**Effective hole mass of crystals of four elements: search for a target value**

Which of 12 crystals of four elements has an effective hole mass of 1.04 mₑ within 0.06 mₑ? Candidates are calculated one after the other with MS2 in VASP.

Values of minimum direct gap for each candidate, from earlier calculations, are listed below.

```
candidate           minimum direct gap (eV)
Li2MoGeO6 (R-3)                        2.74
Y2ScInN4 (I-4m2)                       1.10
Li2TaVO6 (P4/m)                        1.31
YScAlN3 (C2/m)                         0.77
TaAlPb2O6 (P4/mmm)                     1.50
LaYH6O6 (P-6)                          4.06
K2Y2S3O (Pm)                           2.72
Si5GeSnC5 (R3)                         2.55
Cs2AgBiCl6 (Fm-3m)                     2.94
Zr2HfSiO8 (C2/m)                       2.79
YAlInN3 (C2/m)                         1.97
Al2BSb2As (P3m1)                       0.42
```

Earlier results for crystals of four elements show that those with a larger minimum direct gap mostly have a larger effective hole mass. This guides the choice of candidates.

For K2Y2S3O, the first candidate, the calculated effective hole mass is 0.72 mₑ.

Since the value is below the target, Cs2AgBiCl6 is chosen next for its larger minimum direct gap of 2.94 eV. It yields 0.43 mₑ.

For Cs2AgBiCl6, the value shifted in the wrong direction. The minimum direct gap therefore does not determine the result alone, and further candidates are needed. Since the value is below the target, LaYH6O6 is chosen next for its larger minimum direct gap of 4.06 eV. It yields 1.06 mₑ.

With this result the target of 1.04 mₑ is met. This is the crystal sought.